The task is to find the biaxial strain in the (0001) plane that brings the minimum direct gap of ScInAg2O4 (P-3m1) to 3.137 eV, within 0.004 eV. Each run is a calculation with HSEsol in VASP. All crystal structures had been optimized with PBEsol before the calculations. The allowed settings are -1, 0, +1 and +2 %, and no others.

Step 1: run at +2 %. The value is 3.050 eV. A first result below the target at the outermost setting leaves only one direction open. The search therefore turns to +1 % and finds 3.088 eV. A straight line through the last two runs reaches the target at about -0.3 %. The nearest available setting is 0 %. It gives 3.118 eV. We draw a straight line through the last two results. It meets the target near -0.6 %. We run at -1 %, the closest setting, and get 3.136 eV. This is within the tolerance. The search ends here.